GaIn3Te2Se2 (P3m1): setting the density by means of the strain along [1-100] under uniaxial stress

Which strain along [1-100] under uniaxial stress brings the density of GaIn3Te2Se2 (P3m1) to 5.44 g/cm³, within 0.01 g/cm³, was established by successive r2SCAN+D3(BJ) calculations with VASP 6.6.1. Calculations are available only at -2, -1, 0, +1 and +2 %, so the search is confined to these settings.

A first run at 0 % produces 5.47 g/cm³.
Because stretching a crystal usually lowers its density, a result that is too high points to the side of the range where +2 % lies, and the run at that setting gave 5.42 g/cm³.
The straight line connecting the two latest results crosses the target at about +1.2 %, and the nearest available choice, +1 %, gives 5.44 g/cm³.
This is close enough to the target of 5.44 g/cm³, and the search ended after three runs.